The target is a density of states near the Fermi level of 0.161 states/eV per atom for WSi2 (I4/mmm), to within 0.009 states/eV per atom. Runs with PBE in CP2K 2026.2 at different values of the share of Si replaced by Ge are used to locate it. The calculations are restricted to the following settings: 0, 33.3, 66.7, 83.3 and 100 %.

A first calculation at 66.7 % gives a value of 0.235 states/eV per atom. That result is too high. To see which direction lowers it, a second run is made at 0 %, giving 0.143 states/eV per atom.

The target is enclosed by the runs at 0 % and 66.7 %. A run at 33.3 %, between these two, yields 0.188 states/eV per atom. The target of 0.161 states/eV per atom lies between the results for 0 % and 33.3 %. These are neighbouring settings, and neither is within the tolerance, so the search stops without a match. Of the two, 0 % is closer, at 0.143 states/eV per atom. Drawing a straight line between the results, the target would be reached at about 13 %.

All runs discussed so far are summarized in the following table, listed in the sequence in which they were carried out.

| share replaced (%) | DOS within 0.4 eV of the Fermi level (states/eV per atom) |
|---|---|
| 66.7 | 0.235 |
| 0 | 0.143 |
| 33.3 | 0.188 |